Finding a crystal with a chosen effective hole mass among crystals of space group C2/m

Among 8 crystals of space group C2/m, I looked for one with an effective hole mass of 1.568 mₑ, within 0.050 mₑ. I calculated the effective hole mass with PBEsol in VASP, one candidate at a time. Earlier calculations give the band gap for all candidates. I list them below.

```
candidate   band gap (eV)
Mg3Te2Se              0.4
NaAl3Ag2O6            1.3
Y3Ga4N7               1.6
Zr2Al2O7              3.5
K4AgAuAs2             1.0
TaInN2O               0.6
NbInO4                3.5
YSc3In2N6             0.7
```

The choice of candidates follows earlier results for crystals of space group C2/m: there, those whose band gap is larger mostly have an effective hole mass that is larger as well.

I calculated Y3Ga4N7 first. The result was 0.566 mₑ. Too low. I picked Zr2Al2O7 next, with a larger band gap of 3.5 eV, and obtained 1.617 mₑ. That matches the target of 1.568 mₑ within the tolerance, which makes this crystal the one sought. The search took two runs.